Using PBE in GPAW, I went through 9 films that contain aluminium one at a time to find one with an electron affinity of 3.974 eV, allowing 0.050 eV. I used structures that had been relaxed beforehand with PBEsol.

The band gap of each candidate was already known from earlier calculations:

| candidate | crystal structure | film | band gap (eV) |
|---|---|---|---|
| Al3Sb2As(11-20) | P3m1 | 10.6 Å | 0.57 |
| GaAlP2(100) | Pmn2_1 | 3.8 Å | 2.13 |
| AlP(10-10) | wurtzite | 6.7 Å | 1.81 |
| Al3Ga2B5N10(11-20) | – | 7 Å, Ga at the surface | 2.02 |
| AlSb(110) | zinc blende | 10.9 Å | 0.50 |
| Al4Ga3In2N9(010) | – | 14 Å, In at the surface | 0.33 |
| Li3AlGa2O6(010) | C2/m | 13.0 Å | 2.77 |
| Al6Sb3AsP2(010) | Cm | 18.6 Å | 0.41 |
| LiAlO2(11-20) | R-3m | 7.0 Å | 3.28 |

For films that contain aluminium, a larger band gap had mostly gone with a smaller electron affinity in earlier results. I chose candidates with that in mind.

The search began with AlSb(110), for which I got 4.340 eV. Too high, so I moved to a larger band gap and tried Al3Sb2As(11-20), whose band gap is 0.57 eV. The result was 4.221 eV. That was too high, so I took a crystal with a larger band gap next: AlP(10-10), with a band gap of 1.81 eV. It gave 3.951 eV. With this crystal inside the tolerance, the search was complete after three runs.